# Searching crystals of space group Immm for a chosen volume per atom

Task: among 11 crystals of space group Immm, find one whose volume per atom is 16.05 Å³, within 0.50 Å³. The volume per atom comes from PBE calculations in VASP 6.6.1, done one at a time. The candidates and their known mean atomic masses are as follows.

| candidate | mean atomic mass (u) |
|---|---|
| Hf2GeO6 | 58.40 |
| Lu2Mn2SiGe3 | 88.22 |
| Lu6AlCo2 | 132.74 |
| ZrNbGe2 | 82.35 |
| Cr2Al3Ag10 | 84.24 |
| Ag2Pd | 107.39 |
| Ge2SnSe3 | 83.48 |
| AlMo3 | 78.71 |
| TiAl2 | 33.94 |
| Tm3Ni4Ge4 | 93.83 |
| ZrTi2V2N5 | 35.89 |

Among crystals of space group Immm, a higher mean atomic mass mostly goes with a larger volume per atom, according to earlier results. The search uses this as a guide.

The first calculation, for Hf2GeO6, gives 10.46 Å³. Since the value is too low, Tm3Ni4Ge4 is chosen next for its higher mean atomic mass, 93.83 u. It gives 16.95 Å³. A straight line through the last two results reaches the target at a mean atomic mass near 88.92 u. Next is Lu2Mn2SiGe3, closest at 88.22 u, which gives 17.81 Å³. Contrary to the rule of thumb, Lu2Mn2SiGe3 takes the value away from the target. So the mean atomic mass does not settle everything. The search proceeds. Since the value is too high, AlMo3 is chosen next for its lower mean atomic mass, 78.71 u. It gives 15.55 Å³. This crystal meets the target, which ends the search after four runs.